Among 10 crystals with the rock-salt structure, we look for a Debye temperature of 443 K within 20 K. Candidates are run one after another with LDA in CP2K 2026.2.

For each candidate, the mean nearest-neighbour distance from earlier calculations is as follows.

\begin{tabular}{lr}
\hline
candidate & mean nearest-neighbour distance (Å) \\
\hline
GeS & 2.645 \\
YBi & 3.081 \\
GaN & 2.102 \\
GeSe & 2.760 \\
ScBi & 2.937 \\
CdTe & 2.986 \\
MnTe & 2.795 \\
AlN & 2.002 \\
LaBi & 3.256 \\
ZrSi & 2.650 \\
\hline
\end{tabular}

Among crystals with the rock-salt structure, a larger mean nearest-neighbour distance has mostly gone with a lower Debye temperature in earlier results, and the search uses this as a guide.

1. First up is ScBi: 239 K.
2. Since the result falls short, the next pick has a smaller mean nearest-neighbour distance: ZrSi at 2.650 Å, yielding 398 K.
3. The linear estimate from the last two results is a mean nearest-neighbour distance of about 2.569 Å. GeS, with 2.645 Å, is nearest among those left and gives 437 K.

This crystal is the one sought, so the search ends after three runs.